## GeSn3O8 (C2/m): determination of the biaxial strain in the (001) plane required for a specified density

This memo sets out a search for the biaxial strain in the (001) plane giving GeSn3O8 (C2/m) a density of 6.666 g/cm³ within 0.020 g/cm³, using PET-OMat-S calculations in UPET 0.3.1. For this study, calculations are possible at -3, -1.5, 0, +1.5 and +3 % and at no other setting.

We began at 0 %, which gives 6.489 g/cm³. With the current result too low, the search moves to -3 %, because stretching a crystal usually lowers its density. The new value is 6.664 g/cm³. This is within tolerance of the target, so the search ends after two runs.